Our target is a volume per atom of 21.79 Å³ for CuAu3Sn4 (P2/m), within 0.01 Å³, and the setting to vary is the strain along [001] under uniaxial stress. Each run is a PET-MAD-S 1.6 calculation in UPET 0.3.1. Any answer has to come from a short list, since runs are available at -3, -2, -1 and 0 % and nowhere in between.

We begin at -1 %, which yields 21.85 Å³.

So far the value is too high. Since stretching a crystal usually gives it more volume, the next setting to try is -2 %, which gives 21.79 Å³.

Close enough to the target of 21.79 Å³, that result ends the search.